To find which of 12 crystals of four elements has an estimated Vickers hardness of 3.4 GPa within 0.3 GPa, I calculated the candidates one by one using UPET at the PET-OMAD-S+D3(BJ) level.

Earlier calculations give the mean nearest-neighbour distance for every candidate, as shown below.

```
candidate      structure  mean nearest-neighbour distance (Å)
GaIn2AsN2           Imm2                                 2.09
AlGaInN3            P3m1                                 1.94
AlGaInN3            P2_1                                 1.93
AlGaInSb3             Cm                                 2.65
Al2B2AsP3           Amm2                                 2.10
Al2BSbAs2          I-4m2                                 2.33
Al3Ga2In5As10         Pm                                 2.48
Al4GaInN6             Cm                                 1.90
AlGaInP3            P3m1                                 2.37
Al3InSb2As2           C2                                 2.51
Al2BSb2As          I-4m2                                 2.38
SiGe4SnN8             Pm                                 1.82
```

Earlier results for crystals of four elements show that those with a larger mean nearest-neighbour distance mostly have a lower estimated Vickers hardness, and I used this to guide the choice. I began with GaIn2AsN2, which gave 6.5 GPa. As the result was above the target, the next candidate needed a larger mean nearest-neighbour distance. Al2BSbAs2, with 2.33 Å, gave 5.6 GPa. This is too high, so I turned to a crystal with a larger mean nearest-neighbour distance: Al3Ga2In5As10, whose mean nearest-neighbour distance is 2.48 Å. It gave 4.3 GPa. A straight line through the last two results put the target at a mean nearest-neighbour distance of about 2.58 Å. Of the remaining candidates, AlGaInSb3 came nearest (2.65 Å) and gave 3.6 GPa. With this result inside the tolerance, this crystal is the one sought, found after four runs.